We have 13 crystals of space group P4/mmm and want one with a formation energy of -1.8592 eV/atom, give or take 0.0800 eV/atom. The formation energy is calculated with PBEsol, using GPAW, for one crystal at a time.

For each candidate, the mean nearest-neighbour distance is known from previous calculations. We list these values first.

| candidate | mean nearest-neighbour distance (Å) |
|---|---|
| HgPbSeS | 2.872 |
| Ba2YTaO6 | 2.209 |
| InCuPt2 | 2.754 |
| LaMgNO | 2.331 |
| HfTaMo2 | 2.786 |
| FeNi6Pt | 2.471 |
| Ti6AlGaC2 | 2.236 |
| Sc5InN6 | 2.221 |
| CaMg2BiN | 2.438 |
| CoPdSi4 | 2.344 |
| CaSn2PbO6 | 2.179 |
| K2CuBiF6 | 2.326 |
| Al2RhIr | 2.583 |

For crystals of space group P4/mmm, earlier results give a useful rule: the mean nearest-neighbour distance and the formation energy mostly rise together, so a larger mean nearest-neighbour distance points to a higher formation energy. We let this guide the search.

We start with Al2RhIr. Its formation energy is -0.9903 eV/atom. Since we are above the target, we move to a smaller mean nearest-neighbour distance. The candidate is CoPdSi4 (2.344 Å), and it gives -0.4472 eV/atom. Here the rule of thumb fails: CoPdSi4 takes us further from the target. The mean nearest-neighbour distance alone does not decide the result, but we continue. Since we are above the target, we move to a smaller mean nearest-neighbour distance. The candidate is CaSn2PbO6 (2.179 Å), and it gives -1.8044 eV/atom. So this crystal fits the target within the tolerance, and we stop here.